We want to know at which pressure the volume per atom of SiS2 (CdI2 type) comes to 16.56 Å³, allowing 0.10 Å³ either way. r2SCAN+D3(BJ) calculations in VASP will tell us. You can only run the calculation at the following settings: 0, 2, 4 and 8 GPa.

The first run, at 0 GPa, gives 18.05 Å³. The current value is too high. We know that pressure lowers the volume per atom. That points to 2 GPa as the next setting, and it gives 17.17 Å³.

Fitting a straight line through the last two runs gives about 3.4 GPa for the target. The next run is therefore at 4 GPa, the nearest available setting, and gives 16.59 Å³. That is close enough to the target of 16.56 Å³, and we stop after three runs.